SrGaSiH (P3m1): finding the biaxial strain in the (0001) plane that gives the wanted Debye temperature

I wanted the biaxial strain in the (0001) plane at which SrGaSiH (P3m1) has a Debye temperature of 391.98 K, to within 1.00 K. To find it, I ran PBEsol in Quantum ESPRESSO. The only settings available for runs are 0, +1.2, +2.4 and +3.6 %.

First run: 0 %, result 406.44 K. Since the starting setting was already an extreme one and the result was too high, I could only move in one direction. The next run, with +1.2 %, gives 400.43 K. By a straight line through the two latest results the target lies at about +2.9 %. At +2.4 %, the closest available, I get 392.68 K. This lies within the tolerance, which ends the search after three runs.